# Screening of crystals of two elements by Debye temperature

Among 12 crystals of two elements, the aim is to find one whose Debye temperature equals 169.8 K to within 10.0 K. Candidates are calculated one after another with WC in SIESTA. Earlier calculations provide the mean nearest-neighbour distance for all candidates. These values are collected below.

```
candidate           mean nearest-neighbour distance (Å)
InSb (zinc blende)                               2.8389
HgTe (rock salt)                                 2.9781
NbAs (I4_1md)                                    2.6194
NiO (rock salt)                                  2.0703
PbS (rock salt)                                  2.9681
CsBr (CsCl type)                                 3.6561
InP (wurtzite)                                   2.5603
AlF3 (ReO3 type)                                 1.8124
NiAu3 (Cu3Au type)                               2.8012
LaCu2 (P6/mmm)                                   2.6786
FeAu3 (Cu3Au type)                               2.8399
CuAg3 (Cu3Au type)                               2.8034
```

For crystals of two elements, earlier results indicate that the mean nearest-neighbour distance and the Debye temperature mostly move in opposite directions: a larger mean nearest-neighbour distance tends to accompany a smaller value of Debye temperature. The choice of candidates follows this.

The search starts with CuAg3, whose Debye temperature comes out as 265.4 K.

The result lies above the target. The search therefore moves to HgTe, whose mean nearest-neighbour distance is larger at 2.9781 Å, and obtains 171.5 K.

The target of 169.8 K is met by HgTe at 171.5 K. In total, two runs were needed.